### Searching among crystals of space group R3m for a given effective electron mass

Which of 10 crystals of space group R3m has an effective electron mass of 0.15 mₑ, within 0.01 mₑ? The effective electron mass is calculated with PBE in SIESTA 5.4.2, one candidate at a time. Previous calculations provide the minimum direct gap for each candidate, shown in the table.

```
candidate   minimum direct gap (eV)
ScZn3GaO6                     1.302
Si4GeC5                       3.409
Cd7Se2S5                      0.666
SiGe4SnN8                     1.264
Al4SbAs3                      0.715
MgZn2In2O6                    0.952
Y2ScInN4                      1.519
Sc4CdAs4S                     1.410
Al5Sb2As2P                    0.553
Mg2Zn5CdO8                    0.428
```

Earlier results for crystals of space group R3m show that those with a larger minimum direct gap mostly have a larger effective electron mass. This guides the choice of candidates. The first candidate is Y2ScInN4, with an effective electron mass of 0.37 mₑ. Above the target. Next is ScZn3GaO6, whose minimum direct gap is smaller at 1.302 eV, with a result of 0.23 mₑ. The linear estimate is a minimum direct gap of about 1.178 eV. Of the remaining candidates, SiGe4SnN8 comes closest with 1.264 eV, and it gives 0.15 mₑ. This crystal matches the target value 0.15 mₑ, so the search stops after three runs.